Among 12 crystals that contain carbon, I looked for one with an elastic constant C11 of 499 GPa, within 10 GPa, calculating the elastic constant C11 with PET-OMat-S in UPET for one candidate at a time. Earlier calculations provide the formation energy for all of the candidates, which I list here.

| candidate | structure | formation energy (eV/atom) |
|---|---|---|
| HfNbAlC | P-3m1 | -0.6258 |
| Ta3Mo3C4 | P3m1 | -0.3148 |
| Ta2CrC3 | P-3m1 | -0.3502 |
| TiAlCN | P4/mmm | -0.8711 |
| LuFe2B2C | I4/mmm | -0.4087 |
| TaNb2C3 | P-6m2 | -0.1699 |
| HfSi2C3 | P3m1 | -0.0697 |
| WMoSiC | P3m1 | -0.0905 |
| NbGaCS | R3m | -0.1908 |
| Ge7Sn8C | F-43m | 0.2013 |
| Ta2Nb3MoC6 | P3m1 | -0.4563 |
| VC | rock salt | -0.4773 |

Among crystals that contain carbon, a higher formation energy has mostly gone together with a lower elastic constant C11 in earlier results, and this guided the search.

The first calculation, for WMoSiC, gave 390 GPa.

The result being too low, the next candidate was Ta3Mo3C4, which has a lower formation energy (-0.3148 eV/atom). It gave 444 GPa.

Joining the last two results by a straight line suggests a formation energy of about -0.5433 eV/atom. I took VC (-0.4773 eV/atom), the nearest of those left, and obtained 596 GPa.

A linear estimate from the last two results gives a formation energy of about -0.3736 eV/atom. The closest remaining candidate is Ta2CrC3, with -0.3502 eV/atom, which gave 492 GPa.

This result, 492 GPa for Ta2CrC3, is within the tolerance, so the search ended after four runs.